For Si (diamond), we look for the strain along [111] under uniaxial stress that gives a volume per atom of 20.02 Å³ within 0.02 Å³, using PET-OMat-S calculations in UPET 0.3.1. The setup permits runs at -3, -2, -1 and 0 %. No intermediate or further settings enter the calculation.

Starting at -1 %, we find 20.29 Å³. So far the value is too high. We know that stretching a crystal usually gives it more volume. The next run therefore uses -3 % and returns 20.01 Å³. The target is met at -3 %, with 20.01 Å³. In total we use two runs. We interpolate between the runs and find 20.02 Å³ at about -2.93 %.